Of 12 crystals that contain niobium, which reaches a bulk modulus of 187.41 GPa (tolerance 5.00 GPa)? Each candidate is calculated in turn with PET-OMat-S in UPET.

Known volume per atom per candidate, taken from previous calculations:

| candidate | structure | volume per atom (Å³) |
|---|---|---|
| TaNb2C3 | Amm2 | 11.70 |
| TaNbAsP | Pmm2 | 16.88 |
| NbCrMo2C2 | P3m1 | 12.34 |
| NbFeO4 | Cmmm | 11.62 |
| TiTaNb2Co4 | Amm2 | 13.99 |
| Ti2NbN3 | Immm | 10.11 |
| TaNbSb2 | Cm | 21.55 |
| ZrNbO4 | P-4m2 | 11.28 |
| NbV2Al | Ama2 | 15.21 |
| TaNb2Si6 | C222 | 14.76 |
| TiNb2N3 | I4/mmm | 10.63 |
| Hf2NbC3 | Immm | 12.11 |

Among crystals that contain niobium, those with a larger volume per atom have mostly had a lower bulk modulus in earlier results. The choice follows this trend. The first candidate, NbCrMo2C2, gives 235.13 GPa. The result is too high. The next candidate is NbV2Al, with a larger volume per atom of 15.21 Å³. It gives 147.26 GPa. Linear estimate from the last two results: volume per atom about 13.90 Å³. Closest remaining candidate TiTaNb2Co4 (13.99 Å³) gives 189.25 GPa. This crystal is the one sought. Search complete.